# Finding a wanted formation energy within crystals that contain bismuth

Among 13 crystals that contain bismuth, one with a formation energy of -1.43 eV/atom, within 0.08 eV/atom, was sought. Candidates were calculated one after another with SevenNet-0+D3(BJ) in SevenNet 0.13.0. Each candidate's mean nearest-neighbour distance, as obtained in earlier calculations, is given in the following table.

| candidate | mean nearest-neighbour distance (Å) |
|---|---|
| LiBiO3 (R-3) | 2.107 |
| Bi3SbO7 (P-1) | 2.112 |
| AuBiAsCl (R3m) | 2.591 |
| Bi4Se3S3 (C2/m) | 2.814 |
| ScBi2SbTe4Se2 (Pm) | 2.888 |
| TaNbBi2O8 (P2) | 2.011 |
| Cu2BiSbO4 (P2_1/m) | 2.035 |
| InBiO3 (R-3) | 2.208 |
| BiSI (Pnma) | 2.827 |
| GaBi5Te5Se4 (P3m1) | 2.957 |
| CsLiBi2O6 (R32) | 2.227 |
| LaGa2BiO6 (R3) | 2.056 |
| AlBiO3 (I4/mcm) | 2.014 |

Earlier data on crystals that contain bismuth linked a larger mean nearest-neighbour distance with a higher formation energy in most cases. This relation, limited to crystals that contain bismuth, directed the search. The first calculation, for AlBiO3, returned -2.21 eV/atom. Below target, so the search moved to a larger mean nearest-neighbour distance: CsLiBi2O6 (2.227 Å) gave -1.09 eV/atom. A straight line through the last two results put the target at a mean nearest-neighbour distance of about 2.162 Å. Of the remaining candidates, InBiO3 came nearest (2.208 Å) and gave -1.48 eV/atom. This crystal met the target, so the search stopped here.